## A target minimum direct gap among crystals of space group Pmn2_1

This exercise looks for a minimum direct gap of 1.13 eV, within 0.10 eV, among 10 crystals of space group Pmn2_1. Candidates are run one after the other with PBEsol in VASP. All structures had been relaxed beforehand with PBE. For guidance we use the mean atomic mass, which is known for all candidates:

```
candidate	mean atomic mass (u)
NbVO5	32
NbVS5	43
In2SeS	85
In2TeS	97
TiSiO4	23
HfTiO4	48
ZrTiO4	34
SrCaH4	22
Sn2SeS	87
TaNbO5	51
```

Among crystals of space group Pmn2_1, a higher mean atomic mass has mostly gone with a smaller minimum direct gap in earlier results. The search uses this to choose candidates.

The first candidate is In2SeS. Its minimum direct gap comes out as 1.42 eV. The value is too high. In2TeS, with a higher mean atomic mass of 97 u, comes next and gives 1.12 eV. The result matches the target of 1.13 eV, so this is the crystal sought. The search ends after two runs.